## Locating a crystal with a given mean nearest-neighbour distance among crystals that contain gallium

The task is to find, among 12 crystals that contain gallium, one with a mean nearest-neighbour distance of 2.516 Å within 0.020 Å. Candidates are calculated one after another using LAK in VASP 6.6.1.

Each candidate is listed below together with its mean atomic mass, which is known in advance.

| candidate | structure | mean atomic mass (u) |
|---|---|---|
| GaAlN2 | P-4m2 | 31.2 |
| AlGaPN | P3m1 | 35.4 |
| GaCuS2 | P3m1 | 49.3 |
| LuGaO3 | P6_3/mmc | 58.5 |
| Cr2Ga | I4/mmm | 57.9 |
| Li2GaIr | F-43m | 69.0 |
| ScGaInN3 | P3m1 | 45.3 |
| YSc2Ga2N5 | R3m | 38.8 |
| Al3GaSb4 | P-43m | 79.7 |
| GaIn3As3P | Pmm2 | 83.7 |
| Al3GaSb3As | Cm | 73.9 |
| Ga3InAs4 | P-4m2 | 78.0 |

Earlier results for crystals that contain gallium show that those with a higher mean atomic mass mostly have a larger mean nearest-neighbour distance, and we use this to guide the choice. For GaIn3As3P, the first candidate, the calculated mean nearest-neighbour distance is 2.592 Å. This is too high, so the next candidate should have a lower mean atomic mass: Ga3InAs4, with 78.0 u. It gives 2.528 Å. As this falls within the tolerance, the search ends with this crystal, after two runs in total.